**Looking through films with (11-20) faces for a target ionisation energy**

The question was which of 13 films with (11-20) faces comes to an ionisation energy of 7.0 eV, within 0.1 eV. I calculated the ionisation energy one candidate at a time with PBE in VASP. From earlier calculations, the band gap of each candidate is already known, as the table below shows.

\begin{tabular}{lrrr}
\hline
candidate & crystal structure & film & band gap (eV) \\
\hline
MgZn2Te3(11-20) & P3m1 & 4.4 Å & 2.5 \\
CaZn2As2(11-20) & P-3m1 & 4.2 Å & 1.5 \\
MgCdS2(11-20) & P3m1 & 4.1 Å & 2.9 \\
GeTe(11-20) & R3m & 4.2 Å & 0.5 \\
ZnCdSeS(11-20) & P3m1 & 6.1 Å & 2.0 \\
In5As3P2(11-20) & R3m & 6.5 Å & 0.6 \\
Zn2Cd2HgS5(11-20) & R3m & 8.1 Å & 1.5 \\
Ga2SbAs(11-20) & P3m1 & 10.6 Å & 0.7 \\
ZnTe(11-20) & wurtzite & 8.7 Å & 2.0 \\
LiTaO3(11-20) & R-3 & 10.5 Å & 4.1 \\
InAuTeSe(11-20) & R3m & 9.1 Å & 0.7 \\
SnPb4Te2Se3(11-20) & R3m & 6.7 Å & 0.6 \\
CdSnSbP(11-20) & R3m & 8.7 Å & 0.5 \\
\hline
\end{tabular}

Earlier results for films with (11-20) faces show that those with a larger band gap mostly have a higher ionisation energy, and I used this to guide the choice.

1. To begin with I took SnPb4Te2Se3(11-20), which gave 4.6 eV.
2. This was too low, which called for a larger band gap. I chose LiTaO3(11-20) at 4.1 eV, and the result was 7.0 eV.

That matches 7.0 eV, so this crystal is the one the search was after.